Starting from 11 crystals that contain aluminium, candidates were calculated one by one with r2SCAN in VASP 6.6.1 to find one with a refractive index at 589 nm of 3.31, within 0.03.

The minimum direct gap of each candidate was known from earlier calculations and is listed below.

```
candidate   structure  minimum direct gap (eV)
LaScAl2O6       P-3m1                     4.27
LaYAl2O6       P4/mmm                     4.08
Al3Ga5C6           Pm                     1.36
AlGaTeS2         Imm2                     2.51
Al2Te3         I4_1md                     2.33
La2AlInO6         R-3                     5.04
Al4C3            R-3m                     2.38
AlCuO2       P6_3/mmc                     2.87
AlAgSe2         I-42d                     1.78
TaNbAl2O8          P2                     4.03
AlGa4In3N8         Pm                     1.15
```

Among crystals that contain aluminium, a larger minimum direct gap mostly went with a lower refractive index at 589 nm in earlier results, and the search made use of this.

The first calculation, for Al2Te3, gave a refractive index at 589 nm of 2.79. To raise the value, a smaller minimum direct gap was needed. Al3Ga5C6, with a minimum direct gap of 1.36 eV, came next and gave 3.30. The value was within the tolerance, so this crystal was taken as the result of the search.